### A step-by-step search among films that contain germanium for a target ionisation energy

Our task is to find a crystal. It should have an ionisation energy of 4.75 eV, within 0.07 eV. The candidates are 10 films that contain germanium, and we calculate them one by one with r2SCAN in GPAW. All structures had been relaxed in advance. That relaxation used PBEsol, a different method.

We already know the band gap for every candidate from earlier calculations. Here they are.

| candidate | crystal structure | film | band gap (eV) |
|---|---|---|---|
| Ge3Pb2Te5(11-20) | – | 10 Å, Pb at the surface | 0.3 |
| SnGeSiC(11-20) | P3m1 | 7.4 Å | 0.5 |
| Si5Ge(010) | Imm2 | 11.6 Å, H-capped | 1.2 |
| SiGe3Sn2(100) | Imm2 | 8.3 Å, H-capped | 0.7 |
| GeSn(110) | zinc blende | 10.8 Å, H-capped | 0.8 |
| Si3GeBr(010) | – | 13 Å, H-capped, Br at the surface | 0.7 |
| Cu2GeS3(010) | Cc | 16.7 Å | 0.6 |
| TiGeO4(100) | Cmmm | 9.6 Å | 1.5 |
| GeSe2(110) | I-42d | 14.3 Å | 1.6 |
| SiGe2Sn(11-20) | R3m | 6.2 Å, H-capped | 1.6 |

Earlier work on films that contain germanium gives us a hint. If the band gap is larger, the ionisation energy is mostly higher as well. We follow this hint when choosing. The first candidate is SiGe2Sn(11-20). Its ionisation energy comes out as 4.84 eV. The result is above what we want. We turn to TiGeO4(100), which has a smaller band gap of 1.5 eV. Its calculation gives 7.87 eV. This step did not help. The result for TiGeO4(100) went the wrong way. The band gap is only a rough guide. So we keep searching. Since the value was too high, Ge3Pb2Te5(11-20) was calculated next, as its band gap of 0.3 eV was smaller. The result was 4.01 eV. A straight line through the last two results puts the target at a band gap of about 0.5 eV. Of the remaining candidates, SnGeSiC(11-20) comes nearest (0.5 eV), and it gives 4.73 eV. This is the crystal we were looking for. The search stops here.